Screening crystals that contain aluminium for a wanted value of effective electron mass

Here I look among 13 crystals that contain aluminium for one with an effective electron mass of 0.237 mₑ within 0.030 mₑ, calculating each candidate in turn with PBEsol in VASP.

For each candidate I already know the minimum direct gap from earlier calculations:

```
candidate    structure  minimum direct gap (eV)
Sc3Zn2AlO8        R-3m                      3.2
Al3GaSbAs3        Ima2                      0.5
AlGa2In3P6        C222                      1.2
Al3InAs4         P-43m                      1.3
Y3AlGaN5            Cm                      1.3
ScAl5N6             R3                      3.9
LuScAl2O6        P-6m2                      2.6
AlGa2As3        P6_3mc                      0.7
YAl6GaN8            Pm                      3.3
Al2Ga5As4P3        R3m                      1.0
AlGa3InN5           Cm                      1.4
Rb2Al2Sb2O7      P-3m1                      3.6
AlInO3              Cm                      2.1
```

I choose using a trend from earlier results for crystals that contain aluminium: where the minimum direct gap is larger, the effective electron mass is mostly larger as well. First I calculate Rb2Al2Sb2O7: 0.717 mₑ. Too high. I move to a smaller minimum direct gap and choose AlGa2In3P6 (1.2 eV), which gives 0.107 mₑ. A linear estimate from the last two results gives a minimum direct gap of about 1.7 eV. The closest remaining candidate is AlGa3InN5 (1.4 eV), which yields 0.262 mₑ. This crystal is the answer, and I need no further candidates.